The question here concerns AlIn3Sb2N2 (Cmm2): what pressure brings its lattice parameter c to 6.0655 Å, give or take 0.0060 Å? Calculations with PBE, carried out in VASP 6.6.1, provide the answer. In answering it, we can draw only on calculations at 0, 1, 2 and 3 GPa, the settings at which runs are possible.

A first calculation at 0 GPa returns 6.1803 Å. The result up to this point is too high. It is known that pressure usually shortens the lattice parameters, so the setting has to be shifted accordingly, and with 2 GPa the calculation gives 6.1056 Å.

A straight line through the last two runs reaches the target at about 3.1 GPa. The nearest available setting is 3 GPa, and there the result is 6.0678 Å. This lies within the tolerance of the target, so the search ends here.